Which of 11 crystals of three elements has a volume per atom of 25.41 Å³, within 0.60 Å³? To answer this, we calculate the volume per atom of one candidate after another with PBEsol in VASP. We have at our disposal the mean atomic mass of each candidate, listed in the table below.

| candidate | structure | mean atomic mass (u) |
|---|---|---|
| LuB2C2 | P4/mbm | 44 |
| NiCuRu2 | R3m | 81 |
| Na4BrF3 | Pm-3m | 29 |
| In2TeS | R-3m | 97 |
| LaMn2Ni3 | P6/mmm | 71 |
| RbK3F4 | Pm-3m | 35 |
| Sn4Se3S | Pm-3m | 93 |
| BiSbTe4 | C2/m | 140 |
| CuBiS2 | Pnma | 84 |
| Al2NiPt | Pmn2_1 | 77 |
| CoNiRu2 | Cm | 80 |

Earlier results for crystals of three elements show that those with a higher mean atomic mass mostly have a larger volume per atom as well. This guides the choice of the next candidate. The first candidate is Al2NiPt. Its volume per atom comes out as 13.60 Å³. This is too low, so a crystal with a higher mean atomic mass is taken next: BiSbTe4, with a mean atomic mass of 140 u. It gives 31.32 Å³. The value lies above the target, which points to a crystal with a lower mean atomic mass. For In2TeS, with 97 u, the result is 25.35 Å³. This crystal is therefore the one sought, and the search ends here.